For Ti4NiRu5 (P4/mmm), the share of Ru replaced by Fe is changed until the lattice parameter a comes to 3.0810 Å, within 0.0006 Å. Method: PET-OMat-S. Program: UPET. Runs are available only at 0, 5, 10 and 20 %.

The first run is at 10 %. It gives 3.0796 Å.
The value is below the target. With one run the direction is not known, so the second run is at 20 %. Result: 3.0716 Å.
The last step went the wrong way. The next run is at 5 %, on the other side. It gives 3.0813 Å.
This meets the target of 3.0810 Å. No further runs.